The question is at which shear strain between [100] and [010] the minimum direct gap of Sc2AlIn2N5 (Imm2) reaches 1.389 eV, within 0.010 eV. We answer it with PBE calculations in VASP 6.6.1. The set of possible runs is limited to 0, +2.25, +4.5 and +6.75 %.

We start at +2.25 % and get 1.346 eV. The result is too low. To find out which direction helps, we make a second run at +6.75 %, which comes out at 1.139 eV.

That step went the wrong way, so we go to the other side, to 0 %. It gives 1.391 eV. That meets the target: at 0 % we get 1.391 eV, after three runs in total. If we interpolate between the runs, exactly 1.389 eV would come at about +0.10 %.